At what biaxial strain in the (100) plane does the strain normal to the plane of AlCuTe2 (I-42d) reach 3.26 %, within 0.30 %? Calculations with HSE06 in the unnamed plane-wave code are used to answer this. The available runs are limited to the settings -3, -1.5, +1.5 and +3 %.

The first calculation, at +1.5 %, yields -1.65 %. The search has so far produced a value that is too low. Because a crystal that is stretched in a plane usually gets thinner across it, it proceeds to -3 %, where the result is 3.27 %. This falls within the tolerance of the target, so the search ends.